A worked example: the density of CoRu3Mo2 (Cm) as a function of the strain along [010] under uniaxial stress

In this example, the question is at which strain along [010] under uniaxial stress the density of CoRu3Mo2 (Cm) reaches 10.91 g/cm³, within 0.01 g/cm³. To answer it, we run calculations with PBE in VASP. In this tutorial, the only settings we can run are 0, +0.8, +1.6 and +2.4 %.

Our first try is at 0 %, and it gives 11.02 g/cm³. So far the value is too high. Since stretching a crystal usually lowers its density, the next setting should lie on the side this points to, so we try +1.6 %. It gives 10.95 g/cm³. Next, we draw a straight line through the last two points. It meets the target near +2.51 %, so we run at +2.4 %, the closest setting, and get 10.91 g/cm³. We are now within the tolerance, which ends the search after three runs.